Among 13 crystals of space group R-3c, one with a minimum direct gap of 4.3 eV (tolerance 0.1 eV) is sought. The minimum direct gap is calculated candidate by candidate using PBEsol in VASP 6.6.1. These calculations start from structures that had already been relaxed with PBE.

The mean atomic mass of each candidate is already known and is listed below.

| candidate | mean atomic mass (u) |
|---|---|
| LiNbO3 | 30 |
| Rh2S3 | 60 |
| ScBO3 | 21 |
| GaBO3 | 26 |
| In2O3 | 56 |
| LuScSe3 | 91 |
| Y2O3 | 45 |
| Ba4HfO6 | 75 |
| LuScO3 | 54 |
| InBO3 | 35 |
| AlBO3 | 17 |
| LuScS3 | 63 |
| Rh2O3 | 51 |

Earlier results for crystals of space group R-3c show that those with a higher mean atomic mass mostly have a smaller minimum direct gap, which guides the choice of candidate.

The first calculation, for In2O3, gives a minimum direct gap of 1.0 eV. The result falls short of the target, so a crystal with a lower mean atomic mass is needed. AlBO3, with 17 u, gives 5.8 eV. On a linear estimate, the target corresponds to a mean atomic mass near 29 u. Among the remaining crystals LiNbO3 is closest, at 30 u, and its result is 2.4 eV. The last two results, joined by a straight line, reach the target at a mean atomic mass of approximately 23 u. The next candidate is therefore ScBO3 (21 u), giving 4.1 eV. The search ended without a match. Going by the results so far and the rule that guided the search, the wanted crystal should have a mean atomic mass between 17 u and 21 u, but none of the untried candidates falls within that range. The closest result was that of ScBO3, at 4.1 eV.